Using G0W0@r2SCAN in VASP, the band gap was computed candidate by candidate to find, among 12 crystals of two elements, one at 6.364 eV within 0.300 eV. All calculations used structures previously relaxed with r2SCAN.

For all candidates, the mean atomic mass was available beforehand and is listed below.

\begin{tabular}{lrr}
\hline
candidate & structure & mean atomic mass (u) \\
\hline
CaF2 & fluorite & 26.02 \\
HfO2 & P4\_2/nmc & 70.16 \\
CdSe & wurtzite & 95.69 \\
SnO2 & P4\_2/nmc & 50.24 \\
ZnSe & wurtzite & 72.18 \\
CrBr2 & rutile & 70.60 \\
LiN3 & C2/m & 12.24 \\
SrO & P6\_3/mmc & 51.81 \\
HfO2 & Pnma & 70.16 \\
SnS & Cmcm & 75.38 \\
ZnS & R3m & 48.72 \\
Ag2Te & Cmcm & 114.45 \\
\hline
\end{tabular}

Among crystals of two elements, a higher mean atomic mass had mostly gone with a smaller band gap in earlier results, and this was used to select the next candidate.

1. The search started with CaF2 and obtained 10.825 eV.
2. The value lay above the target, and the search moved to a higher mean atomic mass. The candidate HfO2 (P4_2/nmc), with a mean atomic mass of 70.16 u, gave 6.484 eV.

The result met the target of 6.364 eV within the tolerance, and this crystal was taken as the one sought.